Our candidates are 10 films with (001) faces. The goal is an electron affinity of 4.3 eV, within 0.1 eV. Each calculation uses HSE06@PBE in GPAW 26.7.0 and covers one crystal. Before these calculations, the structures had been relaxed with PBEsol.

We already know the band gap of each candidate from earlier calculations:

| candidate | crystal structure | film | band gap (eV) |
|---|---|---|---|
| Hf3Si2O10(001) | – | 8 Å, Si at the surface | 5.306 |
| Ga2O3(001) | C2/m | 11.3 Å | 2.851 |
| RbF(001) | rock salt | 14.0 Å | 6.812 |
| BaZrS3(001) | Pnma | 10.4 Å | 2.112 |
| MgGeO3(001) | C2/m | 18.7 Å | 4.395 |
| Na2CdSnS4(001) | I-42m | 9.9 Å | 1.282 |
| GeSnO4(001) | P2_1/c | 10.2 Å | 2.625 |
| Na3PS4(001) | I-43m | 17.3 Å | 3.452 |
| In2O3(001) | C2/c | 5.3 Å | 3.047 |
| PbS(001) | rock salt | 17.7 Å | 1.322 |

Earlier results for films with (001) faces show that those with a larger band gap mostly have a smaller electron affinity. We use this to guide the choice.

Our first calculation is for MgGeO3(001). It gives 3.4 eV. We are below the target. So we look for a smaller band gap. Na3PS4(001), at 3.452 eV, gives 3.0 eV. Na3PS4(001) moved us away from the target. The band gap alone does not decide the result. The search continues. We are below the target. So we look for a smaller band gap. BaZrS3(001), at 2.112 eV, gives 4.3 eV. The search is over after three runs: this crystal is the one we were looking for.